## Which of the films with (100) faces that contain oxygen has the required electron affinity

Target: an electron affinity of 6.442 eV, within 0.200 eV. Candidates: 10 films with (100) faces that contain oxygen. Method: LDA in VASP 6.6.1, one crystal per run. Keep in mind that the geometries come from an earlier relaxation with r2SCAN.

The table below lists the band gap of each candidate, taken from earlier calculations.

| candidate | crystal structure | film | band gap (eV) |
|---|---|---|---|
| YClO(100) | P4/nmm | 5.8 Å | 3.706 |
| CO2(100) | P4_12_12 | 4.0 Å | 4.639 |
| TiGeO4(100) | P-42_1m | 9.1 Å | 1.937 |
| Sr2TiSnO6(100) | I4/m | 11.2 Å | 2.666 |
| ThSeO(100) | P4/nmm | 10.0 Å | 1.365 |
| YOF(100) | P4/nmm | 9.5 Å | 3.691 |
| ZnSn2O3(100) | C2/m | 8.9 Å | 1.897 |
| NbCrO4(100) | I-4m2 | 7.7 Å | 0.165 |
| CaSO4(100) | Cmcm | 7.0 Å | 5.636 |
| HfSnO4(100) | Cmmm | 16.9 Å | 1.350 |

Earlier results for films with (100) faces that contain oxygen show that those with a larger band gap mostly have a smaller electron affinity. We use this to guide the choice of the next candidate. Run 1: CaSO4(100), giving 2.143 eV. The result falls short, so we pick HfSnO4(100), with a smaller band gap of 1.350 eV. Its result is 6.322 eV. This crystal falls within the tolerance of the target, so the search ends with it.